In this exercise we ask at which strain along [0001] under uniaxial stress the mean nearest-neighbour distance of GaAlN2 (P3m1) reaches 1.9208 Å, within 0.0010 Å. We answer the question with MACE-MPA-0+D3(BJ) calculations in MACE 0.3.16. You are limited to the settings -2.4, -1.2, 0, +1.2 and +2.4 %, and no runs can be made at values in between.

Our first run is at -1.2 %, and it comes out at 1.9020 Å. Since the value is too low and stretching a crystal usually moves its atoms apart, there is no need to test settings on the other side. The next run, at 0 %, produces 1.9083 Å. Fitting a straight line through the last two runs, we expect the target at about +2.4 %, so the next run is at +2.4 %, the nearest possible setting. It gives 1.9210 Å. This result is within the tolerance, which completes the search.